Using LDA in CP2K 2026.2, I compute the electron affinity of one candidate after another among 8 films with (010) faces that contain oxygen until one is at 4.93 eV to within 0.20 eV. I used structures relaxed beforehand with r2SCAN.

Here is the band gap of each candidate, as known from earlier work:

| candidate | crystal structure | film | band gap (eV) |
|---|---|---|---|
| ScOF(010) | P2_1/c | 5.1 Å | 2.8 |
| V2Mn2O7(010) | C2/m | 12.8 Å | 0.4 |
| MgZnO2(010) | Cm | 8.2 Å | 2.0 |
| In2O3(010) | Pbcn | 5.5 Å | 0.6 |
| V2O5(010) | Pmmn | 11.6 Å | 1.1 |
| LaCO(010) | C2/m | 5.9 Å | 2.7 |
| Ti2N2O(010) | Cc | 7.7 Å | 1.6 |
| MgCd3O4(010) | Amm2 | 12.9 Å | 0.6 |

Previous results for films with (010) faces that contain oxygen link a larger band gap with a smaller electron affinity in most cases, and I choose the next candidate with that in mind.

The first candidate is MgZnO2(010), and its electron affinity comes out as 3.97 eV.

Too low. I moved to Ti2N2O(010), whose band gap is smaller (1.6 eV), and got 5.01 eV.

Close enough to 4.93 eV. This is the one.